We sought the strain along [001] under uniaxial stress at which the minimum direct gap of CdTe (zinc blende) reaches 0.647 eV, within 0.006 eV, using AM05 calculations in VASP. The accessible settings are restricted to 0, +1.2, +2.4 and +3.6 %.

We started at +3.6 % and obtained 0.596 eV. At the end of the range, the first run fell short of the target. This leaves only settings on one side as candidates. We therefore turn to +1.2 %. It gives 0.659 eV. The runs at +1.2 % and +3.6 % enclose the target. The next run, at +2.4 %, gave 0.629 eV. No available setting meets the tolerance. The results for +1.2 % and +2.4 %, two adjacent settings, lie on either side of 0.647 eV. The better of these is +1.2 %, giving 0.659 eV. Interpolating linearly between them, the target would be reached at about +1.7 %.

A complete record of the runs, in the order in which they were made, is given in the table below.

| strain (%) | minimum direct gap (eV) |
|---|---|
| 3.6 | 0.596 |
| 1.2 | 0.659 |
| 2.4 | 0.629 |